At which pressure does the product of resistivity and mean free path of Pd (fcc) come to 4.03 ×10⁻¹⁶ Ω m², within 0.02 ×10⁻¹⁶ Ω m²? This was determined from PBE calculations in Quantum ESPRESSO. Only the settings 0, 5, 10, 15 and 20 GPa are accessible in the present set of runs.

Our initial setting of 0 GPa gives 4.35 ×10⁻¹⁶ Ω m². 5 GPa was tried next, because the first run, made at the end of the range of settings, gave a value that was too high and left candidates on one side only. It gave 4.25 ×10⁻¹⁶ Ω m².

The linear estimate from the last two runs is about 16.0 GPa. Choosing the nearest setting, 15 GPa, gives 4.09 ×10⁻¹⁶ Ω m². Linear estimation from the last two results places the target near 18.7 GPa, so we ran 20 GPa, which yields 4.02 ×10⁻¹⁶ Ω m². This meets the target: at 20 GPa, the value is 4.02 ×10⁻¹⁶ Ω m², after four runs in total.